The aim is to set the share of As replaced by P so that InAs (zinc blende) reaches a Young's modulus of 67 GPa, to within 2 GPa. Calculations with GFN1-xTB in tblite 0.8.0 are used for this. Bear in mind that the runs are limited to 0, 25, 50, 75 and 100 %.

Run one, at 0 %, returns 36 GPa.

The first setting was the outermost one available. Its value was too low. So the remaining choices all lie on one side. We try 25 % next and obtain 41 GPa.

The value moved towards the target but did not reach it. So we carry on to 75 %. It gives 59 GPa.

On a straight line through the last two results, the target lies at about 97 %. At 100 %, the nearest available setting, we get 67 GPa.

This meets the target of 67 GPa. We stop here.

All of these runs are collected in the following table. They appear in the order they were carried out.

```
share replaced (%)	Young's modulus (GPa)
0	36
25	41
75	59
100	67
```